# Crystals of space group R-3: selection by bulk modulus

The aim was to find which of 8 crystals of space group R-3 had a bulk modulus of 185.74 GPa, within 3.00 GPa. The bulk modulus was calculated with r2SCAN+rVV10 in the unnamed plane-wave code for one candidate at a time. Earlier calculations had already provided the volume per atom for each candidate, as shown below.

| candidate | volume per atom (Å³) |
|---|---|
| Si | 18.063 |
| ScInO3 | 12.117 |
| Al2O3 | 8.881 |
| MnNiO3 | 9.214 |
| MgCoO3 | 9.228 |
| MgGeO3 | 9.627 |
| In2O3 | 13.316 |
| La2MnCdO6 | 12.759 |

The choice of candidates was guided by earlier results for crystals of space group R-3, in which the bulk modulus was mostly lower where the volume per atom was larger. Starting with Al2O3, the calculation gave 213.86 GPa. As the value exceeded the target, the next candidate was MgGeO3, whose volume per atom was larger at 9.627 Å³. The result was 192.38 GPa. The value lay above the target, so the search moved to a larger volume per atom. For ScInO3, with 12.117 Å³, the calculation gave 187.04 GPa. The value agreed with the target of 185.74 GPa, so this crystal was taken as the one sought.